Among 9 sheets that contain molybdenum, we want one with an effective hole mass of 0.652 mₑ, accepting a deviation of up to 0.020 mₑ. The candidates are run one by one with PBE+D3(BJ) in the unnamed code. We start from the minimum direct gap of each candidate, which earlier calculations provide:

| candidate | form | minimum direct gap (eV) |
|---|---|---|
| MoS2 | single layer | 1.78 |
| WMoSe2S2 | 5 layers | 1.25 |
| WMoSe4 | 4 layers | 1.17 |
| WMoSe3S | 4 layers | 0.66 |
| W2MoSeS5 | 2 layers | 1.58 |
| Mo3TeSeS4 | 2 layers | 1.17 |
| MoTeSe | single layer | 1.39 |
| MoSe2 | single layer | 1.56 |
| Mo3Se2S4 | single layer | 1.71 |

A useful guide comes from earlier results for sheets that contain molybdenum: where the minimum direct gap is larger, the effective hole mass is mostly smaller.

Our first calculation was for Mo3TeSeS4. Its effective hole mass is 1.516 mₑ. The result is above the target, which points to a crystal with a larger minimum direct gap. Next is MoS2 (1.78 eV), giving 0.577 mₑ. Drawing a straight line through the last two results, we expect the target at a minimum direct gap of roughly 1.73 eV. Mo3Se2S4, with 1.71 eV, is the nearest remaining candidate and gives 0.636 mₑ. This crystal meets the target within the tolerance, so no further candidates were needed after three runs.